### Finding the strain along [11-20] under uniaxial stress at which Si4SnC5 (P3m1) reaches a given band gap

In this exercise, the strain along [11-20] under uniaxial stress is varied until the band gap of Si4SnC5 (P3m1) equals 1.485 eV within 0.020 eV. The values are calculated with HSE06@PBE using GPAW 26.7.0. It should be mentioned that the crystal structures had been relaxed with PBEsol before these values were calculated. Runs may be carried out at 0, +1.5, +3 and +4.5 %, and at no other settings.

A first calculation at 0 % gives a value of 1.803 eV. The first run was made at the extreme setting, and the value obtained is too high. Only settings on one side remain, so +3 % is taken next. It gives 1.637 eV. From a linear estimate based on the last two runs, the target should be reached at about +5.7 %. The run at +4.5 %, the nearest possible setting, gives 1.485 eV. The result is within the tolerance, so the target of 1.485 eV is met and no further runs are needed.